### Candidate crystals that contain iron for a prescribed density of states near the Fermi level

The search covers 13 crystals that contain iron. The target is a density of states near the Fermi level of 0.32 states/eV per atom with a tolerance of 0.03 states/eV per atom, and each candidate is calculated singly with WC in Quantum ESPRESSO 7.5. The geometries used here come from an earlier relaxation with PBEsol. The candidates and their known mean atomic masses are listed below.

| candidate | structure | mean atomic mass (u) |
|---|---|---|
| Fe2PdPt | Cmmm | 103.30 |
| FeNiB2 | P2_1/m | 34.04 |
| InFe2Co4Si | R-3m | 61.29 |
| FeB4 | Pnnm | 19.82 |
| Fe5Co4Pt | P4/mmm | 71.00 |
| KFe2As2 | I4/mmm | 60.13 |
| FeNiPt | Imm2 | 103.21 |
| Fe2RuBiO6 | R3 | 51.77 |
| MnFeCoPd | P4mm | 69.03 |
| Fe3Pt | Cu3Au type | 90.65 |
| FeCuTeSe | R3m | 81.49 |
| BaFe2As2 | I4/mmm | 79.77 |
| FeAs | NiAs type | 65.38 |

In crystals that contain iron, the density of states near the Fermi level has mostly increased with the mean atomic mass in earlier results. The search relies on this tendency when choosing candidates. The calculation begins with Fe2RuBiO6 and yields 0.51 states/eV per atom. Too high a value calls for a lower mean atomic mass. The candidate FeNiB2, with 34.04 u, is calculated next and gives 0.39 states/eV per atom. A linear estimate from the last two results places the target near a mean atomic mass of 23.70 u. The closest remaining candidate is FeB4, at 19.82 u. Its result is 0.33 states/eV per atom. This crystal meets the target of 0.32 states/eV per atom within the tolerance. Three runs were needed in total.